The question is which pressure brings the mean nearest-neighbour distance of Re (hcp) to 2.7563 Å within 0.0010 Å. It is answered by runs with PBE in Quantum ESPRESSO. Results can be obtained at 0, 2, 4, 6 and 8 GPa only.

At 4 GPa, the first calculation gives 2.7463 Å. So far the value is too low. It is known that pressure usually brings the atoms closer together. This points to 2 GPa as the next setting. The result is 2.7512 Å. Joined by a straight line, the last two runs reach the target at about -0.1 GPa. So the next run is at 0 GPa, the nearest setting available. It gives 2.7561 Å. The result is close enough to the target. No further runs are needed.